For Ga5As3P2 (Imm2), we look for the share of Ga replaced by In that gives a lattice parameter b of 20.902 Å, to within 0.080 Å. Each run is a PBEsol calculation in VASP. We can carry out runs at 0, 40, 60, 80 and 100 % and at no other settings.

The first run, at 40 %, gives 20.260 Å. This is too low, and a single run does not tell us which way to go. A second run at 0 % gives 19.686 Å. Drawing a straight line through the last two results, we expect the target at roughly 85 %. We run at 80 %, the closest available setting, and obtain 20.909 Å. That is close enough to the target of 20.902 Å, so we stop.